Setting the formation energy of TiCl4 (C2/c) by means of the share of Cl replaced by Br

The question here is at which share of Cl replaced by Br the formation energy of TiCl4 (C2/c) reaches -1.881 eV/atom, within 0.020 eV/atom. I answered it with r2SCAN+D3(BJ) calculations in GPAW. Only a fixed set of settings could be run, namely 0, 25, 50, 75 and 100 %.

At 100 %, the first calculation yielded -1.568 eV/atom. At the extreme setting used first, the result came out too high. This left settings on one side only, and the following run, at 50 %, gave -1.716 eV/atom. The direction was correct, the distance not. At 25 %, further along, the result was -1.792 eV/atom. The change was in the right direction but too small. A run at 0 % gave -1.870 eV/atom. Since this value lies within the tolerance, no further runs were needed, and the search took four runs in total.